Which of 11 crystals of space group Pm that contain boron has a density of states near the Fermi level of 0.702 states/eV per atom, within 0.010 states/eV per atom? The density of states near the Fermi level is calculated with PBEsol in GPAW 26.7.0 for one candidate at a time.

Already known for each candidate is the mean atomic mass, given in the following table.

```
candidate  mean atomic mass (u)
MnFe3B4                    33.2
Fe2CuPtB4                  51.7
Fe2CoPtB4                  51.1
Fe3CoB4                    33.7
GaIn2BSb4                  99.7
MnFe2CoB4                  33.6
Fe2NiPdB4                  40.0
Fe2PtRhB4                  56.6
Fe2CoPdB4                  40.0
Fe2Co2BC                   42.1
Fe2NiPtB4                  51.1
```

Earlier results for crystals of space group Pm that contain boron show that those with a higher mean atomic mass mostly have a lower density of states near the Fermi level, which guides the choice among these candidates.

1. First comes Fe2CoPtB4, with a density of states near the Fermi level of 0.517 states/eV per atom.
2. Next, because the value is too low, comes Fe3CoB4, whose mean atomic mass of 33.7 u is lower. Its result is 0.706 states/eV per atom.

Since this is within the tolerance of the target value, this crystal is the one that was looked for, found after two runs.